## Picking one of the crystals that contain nitrogen by its band gap

The goal is a band gap of 0.77 eV, within 0.10 eV, among 13 crystals that contain nitrogen. The candidates are calculated one by one with LDA in GPAW 26.7.0. Structure relaxation was done separately with PBEsol before the calculations shown here.

We already have the mean atomic mass for all candidates, and it is listed here.

```
candidate          mean atomic mass (u)
Al2BAsN4 (Cm)                      24.5
B3PN2 (P3m1)                       15.2
LiAg2BN2 (I4/mmm)                  43.6
Li2CN2 (I4/mmm)                    10.8
GaInB2N4 (Cm)                      32.8
Si2PbN4 (Pm)                       45.6
GaInAsN (Pmm2)                     68.4
Ta4CN3 (P-3m1)                     97.2
Si2GeN4 (P2_1/m)                   26.4
ScAlGa2N4 (P-42m)                  33.4
TaNbN2 (P-6m2)                     75.5
ZnSiN2 (R-3m)                      30.4
LiAgSnN2 (P-4m2)                   52.3
```

For crystals that contain nitrogen, earlier results suggest that the mean atomic mass and the band gap mostly move in opposite directions, so those with a higher mean atomic mass tend to have a smaller band gap. This guides the choice.

Starting with TaNbN2, the band gap is 0.00 eV.

Below target. The next choice is GaInAsN, with a lower mean atomic mass of 68.4 u. Its result is 0.00 eV.

Because the result is too low, we choose Si2PbN4 next, whose mean atomic mass of 45.6 u is lower. Its value is 0.78 eV.

With this result the search is complete, as this crystal is the one we set out to find.